We search 9 crystals that contain zinc for a band gap of 3.4 eV, with a tolerance of 0.1 eV. Candidates are calculated one by one using LDA in GPAW with local orbitals. The crystal structures were relaxed with PBE before these calculations.

Each candidate's mean atomic mass is already available. The table lists it.

| candidate | structure | mean atomic mass (u) |
|---|---|---|
| ZnGa2Te4 | I-4 | 102.18 |
| Mg2Zn3CdO6 | Cm | 37.76 |
| MgZnCdO3 | Cm | 41.68 |
| ZnGa2 | P4/mmm | 68.28 |
| MnZn | CsCl type | 60.16 |
| ZnBe3O4 | Amm2 | 19.55 |
| MgZn3Pb2S6 | P4/mmm | 68.93 |
| MgZn2O3 | Cm | 33.84 |
| Mg2ZnCd3O6 | Cm | 45.60 |

For crystals that contain zinc, earlier results link a higher mean atomic mass to a smaller band gap in most cases. The choice of candidates follows this rule. For ZnGa2Te4, the first candidate, the calculation gives 0.9 eV. The value is too low. Mg2ZnCd3O6, with a lower mean atomic mass of 45.60 u, comes next and gives 0.6 eV. The rule of thumb fails for Mg2ZnCd3O6, whose result moved away from the target. Since the mean atomic mass is not the only factor, we keep searching. Since the value is below the target, the next choice is ZnBe3O4, whose mean atomic mass is lower at 19.55 u. The result is 3.5 eV. This crystal meets the target of 3.4 eV, and the search stops here.